## Screening films with (010) faces that contain sulfur by electron affinity

The question is which of 9 films with (010) faces that contain sulfur reaches an electron affinity of 4.7 eV, within 0.1 eV. I compute the candidates one by one with PBEsol in GPAW. I used structures that had been relaxed beforehand with PBE.

For each candidate, the band gap is available from earlier calculations:

```
candidate            crystal structure                   film  band gap (eV)
BeCd2Se2S(010)                    Imm2                 18.4 Å          1.195
ZnHg2Se2S(010)                      Cm                  8.5 Å          0.955
Zn2SeS(010)                     Pmc2_1                 13.7 Å          1.607
Zn3Te2S(010)                        Cm                 18.9 Å          1.084
Zn2Cd3S5(010)                       Cm                  4.0 Å          2.444
Zn3Be3Se2S4(010)                    Cm                  5.6 Å          2.615
Cd3TeSeS(010)                     Imm2                  8.9 Å          1.098
SnS(010)                          Pnma                  8.1 Å          1.012
Zn2Cd2Hg2Te3S3(010)                  –  9 Å, S at the surface          0.671
```

I chose candidates with this in mind: among films with (010) faces that contain sulfur, earlier results show that the electron affinity is mostly smaller where the band gap is larger.

The first candidate is Zn2Cd2Hg2Te3S3(010), with an electron affinity of 4.9 eV.

Since the value is above the target, I choose SnS(010), whose band gap is larger at 1.012 eV. Its result is 4.1 eV.

The last two results, joined by a straight line, suggest a band gap of about 0.756 eV. I take ZnHg2Se2S(010) (0.955 eV) as the nearest candidate left and get 4.7 eV.

This crystal meets the target of 4.7 eV, which ends the search.